**Which biaxial strain in the (0001) plane gives Ga2InP3 (P3m1) the wanted band gap**

To find the biaxial strain in the (0001) plane that gives Ga2InP3 (P3m1) a band gap of 0.96 eV within 0.01 eV, I ran PBEsol+D3(BJ) calculations in GPAW 26.7.0. We can only run the calculations at 0, +0.5, +1 and +1.5 %.

Starting at 0 % gives 1.06 eV. With the first run at the limit of the range giving a value that was too high, every remaining setting lies on one side of it. Next in line was +0.5 %, which gave 1.03 eV.

The last two runs give a linear estimate of about +1.67 %. The next run is at +1.5 %, the nearest setting, and gives 0.96 eV. That meets the target: at +1.5 % the value is 0.96 eV, after three runs.